### Strain along [0001] under uniaxial stress as a route to a target minimum direct gap in Si5SnC6 (P3m1)

The strain along [0001] under uniaxial stress is varied until the minimum direct gap of Si5SnC6 (P3m1) comes to 2.262 eV, within 0.010 eV. The runs use TPSS in VASP. The crystal structures were relaxed beforehand with PBEsol. The search is limited to the settings 0, +1.5, +3 and +4.5 %, since runs are possible there and nowhere else.

Starting at 0 %, the calculation gives 2.284 eV.

The first run used a setting at one end of the range, and its result was too high. Only settings on one side of it remain. The next run uses +3 % and gives 1.897 eV.

Since the target falls between the values at 0 % and +3 %, the next setting is +1.5 %. It gives 2.260 eV.

This is within the tolerance. The search is complete.

If one interpolates between the runs, exactly 2.262 eV falls at about +1.37 %.